The aim is to find the biaxial strain in the (0001) plane at which AuPt (R-3m) attains a strain normal to the plane of -1.83 % (tolerance 0.20 %). Calculations with PBEsol in GPAW 26.7.0 are used to answer this. Only the settings -1.6, -0.8, +0.8 and +1.6 % are accessible to the calculations.

The search begins at +0.8 %, which gives -0.91 %.

At this stage the result is too high. It is known that a crystal that is stretched in a plane usually gets thinner across it. The search therefore moves to +1.6 %, where the value is -1.80 %. The value is sufficiently close to the target of -1.83 %, and the search is complete after two runs.